We run GPAW with PBEsol at several values of the biaxial strain in its plane until the mean nearest-neighbour distance of NbWSe2S2 (single layer) lies within 0.001 Å of 2.479 Å. We restrict the calculations to the settings 0, +1.5, +3 and +4.5 %, since the setup admits no others.

We begin with a run at 0 %. It gives 2.451 Å. So far the value is too low. We know that stretching a crystal usually moves its atoms apart. The next run therefore uses +1.5 % and returns 2.460 Å. The last two runs define a line that meets the target at roughly +4.7 %. We take the nearest setting, +4.5 %, and get 2.478 Å. The result meets the target of 2.479 Å within the tolerance, so the search stops here.